For LaN (rock salt), the share of N replaced by P is varied until the lattice parameter a lies within 0.040 Å of 6.007 Å. The lattice parameter a at each setting is calculated with PET-OMAD-S in UPET. Runs are available only at 0, 25, 50, 75 and 100 %.

Run 1 at 0 %: 5.287 Å. With the first run at an end of the range and its result too low, the remaining candidates lie on one side. 25 % is run next and gives 5.498 Å. A linear estimate from the last two runs puts the target near 85 %. The closest setting available is 75 %, and it yields 5.851 Å. From the last two runs, a straight line places the target at roughly 97 %, so the nearest available setting, 100 %, is run next and gives 5.995 Å. This meets the target of 6.007 Å within the allowed deviation. No further runs are needed.